For KBrO3 (R3m), the pressure that gives a lattice parameter a of 5.7467 Å within 0.0090 Å is determined with PBEsol, using VASP. No settings other than 0, 1.5, 3 and 4.5 GPa can be used for runs.

The first run, at 0 GPa, gives 5.9268 Å. Because pressure usually shortens the lattice parameters, and the value so far is too high, the search was moved to 3 GPa. A value of 5.7973 Å was found. A straight-line estimate through the last two points gives about 4.2 GPa. The nearest available setting is 4.5 GPa, and it yields 5.7474 Å. The result is close enough to 5.7467 Å, so the search is ended. In total, three runs were made.